Using PBEsol in the unnamed code, we look for the pressure that brings the maximum zone-centre phonon frequency without LO shift of Ag (hcp) to 182.3 cm⁻¹, within 1.0 cm⁻¹. The runs are restricted to 0, 1.5, 3 and 4.5 GPa. No other settings can be used.

We start at 0 GPa, which gives 172.5 cm⁻¹. The first run used the setting at one end of the range, and its value came out too low. That leaves only the settings on one side, so 3 GPa is tried next. It gives 184.3 cm⁻¹. With the target bracketed by the runs at 0 GPa and 3 GPa, a run at 1.5 GPa in between follows. It gives 178.6 cm⁻¹. The target of 182.3 cm⁻¹ sits between the values for the adjacent settings 1.5 GPa and 3 GPa, and neither lies within the tolerance. The search therefore stops with no setting found. The best of the two is 3 GPa, at 184.3 cm⁻¹, and linear interpolation suggests the target would be reached at about 2.5 GPa.